At which biaxial strain in the (10-10) plane does Ga4InAs2P3 (R3m) attain a strain normal to the plane of 1.7 %, to within 0.2 %? This was determined from GFN1-xTB calculations performed with tblite. Calculations are available only at the following settings: -2, -1, +1 and +2 %.

At -1 %, the calculation gives 0.8 %. It is known that a crystal that is stretched in a plane usually gets thinner across it. As the value so far was too low, the search moved to -2 %, where the result was 1.6 %. This agrees with the target of 1.7 % within the tolerance, and the search ends after two runs.